Goal: a volume per atom of 15.17 Å³ for CaCuSO (Pmmm), within 0.20 Å³, set by pressure. All runs are PBE calculations in VASP. Runs are possible only at 0, 5, 10, 15 and 20 GPa.

Run 1 is at 0 GPa: 16.78 Å³. The value is too high. Since pressure lowers the volume per atom, the next run uses 5 GPa, which gives 15.70 Å³. The last step went the right way but not far enough. The next run, at 10 GPa, gives 14.88 Å³. Look at 5 GPa and 10 GPa. No other setting lies between them. The target of 15.17 Å³ falls between their results. But both results miss the tolerance. So the search ends with 10 GPa as the closest, at 14.88 Å³. Drawing a straight line between the two results gives about 8.2 GPa.